**Which of the crystals of space group P6/mmm has the wanted density**

We searched 11 crystals of space group P6/mmm for one with a density of 13.8 g/cm³, within 0.4 g/cm³, computing the density of each candidate in turn with r2SCAN in VASP.

For each candidate the mean atomic mass was known beforehand, as the table shows.

| candidate | mean atomic mass (u) |
|---|---|
| CdCu5 | 71.69 |
| NiGe | 65.66 |
| LaPt5 | 185.72 |
| LaNi5 | 72.06 |
| CaZn10Cd | 67.19 |
| CaGa2 | 59.84 |
| LaPd5 | 111.83 |
| YGe2 | 78.06 |
| CaZn2 | 56.95 |
| NaPt3C | 124.05 |
| BaGa5 | 80.99 |

For crystals of space group P6/mmm, earlier results show a higher density mostly where the mean atomic mass is higher, so this trend guides the search.

We started with CaZn10Cd, which gives 6.7 g/cm³. The result is under the target, so the next choice was NaPt3C, with its higher mean atomic mass of 124.05 u. It gives 14.0 g/cm³. This lies within the tolerance around the target of 13.8 g/cm³, so this crystal is the one sought, found after two runs.